# Finding a crystal with a wanted formation energy among crystals that contain aluminium

Goal of this workflow: among 15 crystals that contain aluminium, find one whose formation energy is within 0.0900 eV/atom of −0.7224 eV/atom. The candidates are calculated one at a time in the unnamed plane-wave code at the PBE level.

For reference, the candidates and their volumes per atom from earlier calculations are:

<table>
<tr><th>candidate</th><th>structure</th><th>volume per atom (Å³)</th></tr>
<tr><td>Li3Al2GaO6</td><td>C2/m</td><td>8.575</td></tr>
<tr><td>Al4SbAs2P</td><td>Cm</td><td>24.325</td></tr>
<tr><td>Al2InAs3</td><td>Imm2</td><td>25.296</td></tr>
<tr><td>Al2In6SbN7</td><td>Cm</td><td>16.491</td></tr>
<tr><td>Sc4AlN5</td><td>I4/mmm</td><td>10.982</td></tr>
<tr><td>AlNi</td><td>CsCl type</td><td>12.099</td></tr>
<tr><td>Al7Cu4Ir</td><td>Pmmm</td><td>16.206</td></tr>
<tr><td>ZnAl2Se4</td><td>I-4</td><td>24.836</td></tr>
<tr><td>Sc2Al2InN5</td><td>Cm</td><td>10.722</td></tr>
<tr><td>AlGaFe2</td><td>P4/mmm</td><td>11.997</td></tr>
<tr><td>Al3In3Bi3As2P</td><td>Cm</td><td>30.751</td></tr>
<tr><td>AlInO3</td><td>C2/m</td><td>12.201</td></tr>
<tr><td>KEuAl2Au2</td><td>Cm</td><td>24.307</td></tr>
<tr><td>Al3NiRu2</td><td>Pmmm</td><td>13.095</td></tr>
<tr><td>TiAl2BiO6</td><td>R3</td><td>10.637</td></tr>
</table>

The search draws on a trend seen in earlier results for crystals that contain aluminium: a larger volume per atom mostly comes with a higher formation energy.

Our first calculation is for Al3In3Bi3As2P, with a result of −0.1160 eV/atom. Above target. Going to a smaller volume per atom, we calculate Al2InAs3 (25.296 Å³) and get −0.3999 eV/atom. From the last two results, a linear estimate gives a volume per atom of about 19.099 Å³. Al2In6SbN7, at 16.491 Å³, is the closest remaining candidate, and the calculation gives 0.0138 eV/atom. The rule of thumb did not hold for Al2In6SbN7, whose result moved away from the target. So volume per atom alone does not decide it. We need to come down, so we try TiAl2BiO6, whose volume per atom of 10.637 Å³ is smaller. The calculation gives −2.3553 eV/atom. The last two results, joined by a straight line, point to a volume per atom near 14.672 Å³. Running Al7Cu4Ir, whose volume per atom of 16.206 Å³ is the nearest among those left, gives −0.1919 eV/atom. Going by a straight line through the last two points, the target should sit at a volume per atom of about 14.840 Å³. The best match still available is Al3NiRu2, with 13.095 Å³. Its result is −0.7078 eV/atom. That matches −0.7224 eV/atom within the tolerance, so this crystal is the one, found after six runs.